### Search for a target net spin moment per atom among crystals of the CsCl type

To find which of 12 crystals of the CsCl type had a net spin moment per atom of 2.2 μB (tolerance 0.1 μB), I calculated the net spin moment per atom candidate by candidate using the unnamed plane-wave code with r2SCAN.

I started from the volume per atom values that earlier calculations had produced for the candidates:

```
candidate  volume per atom (Å³)
VPt                        15.1
CoSn                       15.4
TiCu                       14.4
AlFe                       11.6
MnPd                       15.0
FePd                       14.0
GdCd                       26.6
CoMo                       13.5
FeMo                       13.7
VRh                        13.9
CoSi                       10.5
MnAg                       16.7
```

In earlier results for crystals of the CsCl type, the net spin moment per atom was mostly larger when the volume per atom was larger, which I used to pick the next candidate.

The search began with CoSi, for which I got 0.5 μB.

Since the value was too low, I went for MnAg, with a larger volume per atom of 16.7 Å³. It came out at 2.2 μB.

That matched the target of 2.2 μB within the tolerance, which made this crystal the answer.